For Ta2V3Si (P6_3/mmc), the biaxial strain in the (0001) plane is varied until the volume per atom comes to 15.0 Å³, within 0.1 Å³. The calculations use r2SCAN in VASP 6.6.1. No settings other than 0, +1.5, +3 and +4.5 % can be run.

At 0 %, the result is 14.6 Å³.

The current value is too low. Since stretching a crystal usually gives it more volume, the next run uses +1.5 %, which gives 14.8 Å³.

A straight line through the last two runs reaches the target at about +3.0 %. The nearest available setting is +3 %, which gives 15.1 Å³.

This matches the target within tolerance. Three runs in total.